### Matching a wanted minimum direct gap within a set of crystals that contain cadmium

This search looks among 15 crystals that contain cadmium for one with a minimum direct gap of 1.80 eV, within 0.10 eV. Candidates are calculated one by one with HSE06@PBE in GPAW. Before these calculations, the structures had been relaxed with PBE. The candidates and their known mean atomic masses are listed below.

```
candidate,structure,mean atomic mass (u)
ZnCdSn2O4,Pm,59.90
MgCdTe2,P3m1,97.98
Zn3CdO4,P-4m2,46.57
Cd4Te3Se,Cm,113.93
Cd2SiSnN4,Pc,53.46
Mg3Cd3SeS5,P3m1,54.12
Zn2CdO3,I-4m2,48.53
Li2CdSiO4,C222_1,27.30
RbKCd2F6,Fm-3m,46.34
CdPbSeS,R3m,107.66
CdHF,half-Heusler,44.14
Cd4TeSe2S,Cm,95.91
ZnCdSe2,I-42d,83.93
Ca2CdHgS4,P3m1,65.17
Mg2ZnCdS4,Pm,44.33
```

Earlier results for crystals that contain cadmium show a trend. Those with a higher mean atomic mass mostly have a smaller minimum direct gap. We use this to guide the choice.

1. The first candidate is CdHF. Its minimum direct gap comes out at 3.44 eV.
2. This is too high, so the next candidate has a higher mean atomic mass: ZnCdSe2, with 83.93 u. It gives 1.60 eV.
3. This is too low, so the next candidate has a lower mean atomic mass: Ca2CdHgS4, with 65.17 u. It gives 1.71 eV.

This matches the target of 1.80 eV. The search stops with this crystal.